**Screening crystals that contain tin by band gap**

Target: a band gap of 2.6 eV, within 0.1 eV. The candidates are 13 crystals that contain tin. Their band gap is calculated one by one with HSE06@PBE in GPAW. The geometries were not relaxed in these runs. They had been relaxed with PBE before. The mean atomic mass of every candidate is already known. It is listed below.

| candidate | structure | mean atomic mass (u) |
|---|---|---|
| Mg2SnS4 | Pnma | 42.22 |
| Ba2SnPbO6 | C2/m | 69.66 |
| Zn2SnO4 | spinel | 44.78 |
| BaCaSn2O6 | P4/mmm | 51.08 |
| MgSn4Te2Se3 | Cm | 99.13 |
| HfSnC2 | P3m1 | 80.31 |
| SrCa3Hg2Sn2 | P-4m2 | 105.81 |
| Sr2ZrSnO6 | P4/mcc | 48.12 |
| BaSn2PbO6 | Fm-3m | 67.79 |
| GeSnSb4S8 | P1 | 66.78 |
| BeCdSn2P4 | I-4 | 60.34 |
| ZnCd2SnO4 | Pmm2 | 59.11 |
| CsSn2Br5 | I4/mcm | 96.23 |

Earlier results for crystals that contain tin show a trend. Those with a higher mean atomic mass mostly have a smaller band gap. This guides the choice. The rule applies only to crystals that contain tin.

1. The search starts with SrCa3Hg2Sn2. The result is 0.3 eV.
2. This lies below the target. The search moves to a lower mean atomic mass. The candidate is BaSn2PbO6 (67.79 u), and it gives 2.4 eV.
3. The last two results suggest, on a straight line, a mean atomic mass of about 64.17 u. The nearest candidate still open is GeSnSb4S8 (66.78 u). Its result is 1.8 eV.
4. For GeSnSb4S8, the value went the wrong way. The rule of thumb failed here. The mean atomic mass alone does not decide. The search continues. Since the result falls short of the target, the next candidate has a lower mean atomic mass. I took BaCaSn2O6 (51.08 u) and obtained 2.6 eV.

The match is found. The search ends here, after four runs.